# Finding the share of Si replaced by As that gives Ta3WSi2 (C2) a desired lattice parameter a

Calculations with PBE in VASP 6.6.1 are used to determine the share of Si replaced by As at which Ta3WSi2 (C2) reaches a lattice parameter a of 7.9559 Å, allowing a deviation of 0.0020 Å. Calculations are available only at 0, 8.33, 12.5 and 25 %, so the answer can be given only in terms of these settings.

The search begins at 25 %, where the calculation yields 7.9916 Å.

The opening run used a setting at the limit of the range, and its value turned out to be too high. This left only one side of the range open, so the search moved on to 8.33 %, where the value was 7.9712 Å.

The change went the right way without going far enough, so a run further along, at 0 %, follows. It gives 7.9562 Å.

The result is thus within the tolerance, which concludes the search after three runs.